For ZnCd4Te5 (Imm2), we seek the biaxial strain in the (001) plane giving a volume per atom of 34.77 Å³, with a tolerance of 0.07 Å³, from PBE calculations carried out in the unnamed plane-wave code. Calculations are available only at -4.5, -3, -1.5 and 0 %.

At −1.5 %, the first calculation yields 34.38 Å³.

The value so far is too low. Since stretching a crystal usually gives it more volume, the next run used 0 %, which gave 34.79 Å³. The result meets the target of 34.77 Å³ within the tolerance, ending the search after two runs.